The goal is a volume per atom of 23.29 Å³ for GaInP2 (P-4m2), with a tolerance of 0.05 Å³, and the setting we vary is the biaxial strain in the (001) plane. Each run is a PBE calculation in VASP. We can only run the calculation at a fixed set of settings, namely -2, -1, 0, +1 and +2 %.

So first we try +2 %. That gives 24.02 Å³. The current value is too high. It is known that stretching a crystal usually gives it more volume. Following that, the next setting is 0 %, with a result of 23.54 Å³.

A straight line through the last two results hits the target at roughly −1.0 %. The nearest setting to that is −1 %, which gives 23.29 Å³. So the result falls within the tolerance, and the search is finished after three runs.